### Worked example: tuning the band gap of AlGaSe3 (C2/m) through the pressure

Problem: at which pressure does the band gap of AlGaSe3 (C2/m) reach 1.085 eV, within 0.009 eV? We answer this with HSE06@PBE calculations in GPAW. The crystal structures used here had previously been relaxed with PBE. Calculations are available only at the following settings: 0, 0.5, 1 and 2 GPa.

A first calculation at 0 GPa returns 0.909 eV. Here the first result is too low, and it came from an extreme setting. That leaves settings on one side only. Taking 0.5 GPa next, we obtain 0.958 eV. From a linear estimate based on the last two results, the target lies near 1.80 GPa. At 2 GPa, the closest setting, the result is 1.083 eV. With this result inside the tolerance, the search ends after three runs.